**NiPd7B4 (Cm): solving for the strain along [001] under uniaxial stress that yields a given volume per atom**

Goal of this workflow: a volume per atom of 12.297 Å³ (within 0.004 Å³) for NiPd7B4 (Cm), reached by adjusting the strain along [001] under uniaxial stress. Each run is a PET-MAD-S 1.6 calculation in UPET 0.3.1. You can choose from -2.4, -1.6, -0.8 and 0 %. Other settings cannot be run.

Our first setting is 0 %, which gives 12.331 Å³. The current result is too high. It is known that stretching a crystal usually gives it more volume, so the search continues with −0.8 %. This gives 12.300 Å³. The result falls within the tolerance, which completes the search.